## Dependence of the band gap of HfO2 (P4_2/nmc) on biaxial strain in the (100) plane

This section finds, by GLLB-SC calculations in GPAW 26.7.0, the biaxial strain in the (100) plane at which the band gap of HfO2 (P4_2/nmc) comes within 0.020 eV of 7.601 eV. Lattice parameters and atomic positions come from an earlier relaxation with PBEsol. Calculations are available only at -3.6, -2.4, -1.2 and 0 %.

Starting at 0 %, the value obtained is 7.758 eV. The value from the first run, taken at the outermost setting, was too high. This left one side of the range open, and −1.2 % was tried next, with the result 7.715 eV. By a linear estimate from the two latest runs, the target lies at about −4.4 %. The run is made at −3.6 %, the nearest possible setting, and gives 7.321 eV. A straight line through the last two results puts the target near −1.9 %. At −2.4 %, the nearest setting available, the value is 7.599 eV. This is within the tolerance of the target, and the search ends.

The table below gives every run in chronological order.

```
strain (%)	band gap (eV)
0	7.758
-1.2	7.715
-3.6	7.321
-2.4	7.599
```